Sought: the biaxial strain in the (100) plane that gives Na3Li3I2Cl4 (P2/m) a density of 3.058 g/cm³, within 0.010 g/cm³. All runs were made with PBEsol in GPAW. No settings other than -3, -1.5, 0, +1.5 and +3 % were considered in the calculations.

First, a run at +3 % is performed, giving 2.887 g/cm³. The next run used 0 %, which gave 3.003 g/cm³. This setting was chosen on the side indicated by physics, since stretching a crystal usually lowers its density and the preceding value was too low. The target is estimated at about -1.4 % by a straight line through the two latest runs. The nearest setting that can be used is -1.5 %, and it gives 3.062 g/cm³. This value lies within the tolerance, so the search was concluded after three runs.